Screening films with (11-20) faces for a given electron affinity

Among 14 films with (11-20) faces, which has an electron affinity of 4.041 eV, within 0.100 eV? To find out, we calculated the electron affinity of one candidate at a time with PBEsol in SIESTA. All structures were taken from an earlier relaxation with r2SCAN. Earlier calculations give the band gap of every candidate. These values are collected in the table below.

| candidate | crystal structure | film | band gap (eV) |
|---|---|---|---|
| Cd5SeS4(11-20) | R3m | 6.2 Å | 1.883 |
| Cd4Te2SeS(11-20) | R3m | 6.6 Å | 1.646 |
| KMgNiIO6(11-20) | P312 | 5.2 Å | 0.149 |
| Si2Ge3Sn(11-20) | P3m1 | 4.1 Å, H-capped | 2.088 |
| Zn4HgTe5(11-20) | R3m | 8.7 Å | 1.653 |
| ZnSe(11-20) | wurtzite | 6.1 Å | 2.616 |
| Si3C(11-20) | P3m1 | 6.7 Å | 0.182 |
| CaCuP(11-20) | P6_3/mmc | 6.0 Å | 0.534 |
| Ge3Sn(11-20) | R3m | 8.3 Å, H-capped | 0.856 |
| ScGaN2(11-20) | P3m1 | 8.4 Å | 1.862 |
| BaMgC2O6(11-20) | R-3m | 5.0 Å | 4.139 |
| GaInP2(11-20) | R3m | 6.0 Å | 0.548 |
| MgPbSeS(11-20) | P-6m2 | 9.9 Å | 1.070 |
| KAsF6(11-20) | R-3 | 3.7 Å | 5.785 |

The choice is guided by earlier results for films with (11-20) faces: those with a larger band gap mostly have a smaller electron affinity.

We started with BaMgC2O6(11-20), which gives 1.962 eV. This is below the target, so we turned to GaInP2(11-20), whose band gap of 0.548 eV is smaller. Its result is 4.682 eV. From the last two results, a straight line suggests a band gap of about 1.394 eV. The nearest candidate still available is Cd4Te2SeS(11-20), with 1.646 eV, and its result is 3.877 eV. Since the result is too low, we moved to a smaller band gap and calculated MgPbSeS(11-20) (1.070 eV), obtaining 4.086 eV. This crystal satisfies the target of 4.041 eV, which ends the search.